### Finding the biaxial strain in the (0001) plane at which GaInP2 (R3m) reaches a set minimum direct gap

Target for GaInP2 (R3m): a minimum direct gap of 1.12 eV, within 0.02 eV. I vary the biaxial strain in the (0001) plane and calculate each setting with GLLB-SC in GPAW 26.7.0. I did not relax the structures with the method used for these numbers. They were relaxed with PBE first. I can only run the calculations at -2, -1, 0, +1 and +2 %.

Run 1, at -1 %, gives 1.30 eV. That is too high, and one run does not tell me which way to move, so I try 0 % next. It gives 1.23 eV. Taking the last two points as a straight line puts the target at roughly +1.6 %, so I go to +2 %, the nearest setting. It gives 1.06 eV. Drawing a straight line through the last two results, I expect the target near +1.3 %. I run the closest setting, +1 %, and get 1.15 eV. Neither +1 % nor +2 % gets within the tolerance of the target, although 1.12 eV lies between their results and no setting lies between them. I record +1 % as closest, at 1.15 eV. By linear interpolation, 1.12 eV would be reached at about +1.3 %.